# Search over biaxial strain in the (0001) plane for a target mean nearest-neighbour distance of SiPbN2 (P3m1)

At which biaxial strain in the (0001) plane does the mean nearest-neighbour distance of SiPbN2 (P3m1) come to 1.8923 Å? The tolerance is 0.0006 Å. Runs are done with PBE+D3(BJ) in Quantum ESPRESSO. The choice is limited to -1, -0.5, 0, +0.5 and +1 %. Runs at other settings are not possible.

Run 1, at 0 %: 1.8862 Å.

The result is too low. From physics, stretching a crystal usually moves its atoms apart. That points to +0.5 % as the next setting. +0.5 % gives 1.8895 Å.

The last two points on a straight line give about +0.92 % for the target. The run goes to +1 %, the nearest option, and gives 1.8926 Å.

This is close enough. The search is complete after three runs.